**Finding the right strain along [110] under uniaxial stress for a target density of FeAu7 (Fm-3m)**

We want to find the strain along [110] under uniaxial stress at which FeAu7 (Fm-3m) has a density of 18.347 g/cm³, to within 0.004 g/cm³. The calculations use EAM in LAMMPS 22 Jul 2025. Only the settings -2, -1, 0, +1 and +2 % can actually be computed here.

We start at 0 % and get 18.369 g/cm³. We are too high at the moment. Recall that stretching a crystal usually lowers its density. Following that, we try +1 % next, which gives 18.346 g/cm³. This lands close enough to 18.347 g/cm³, and we stop.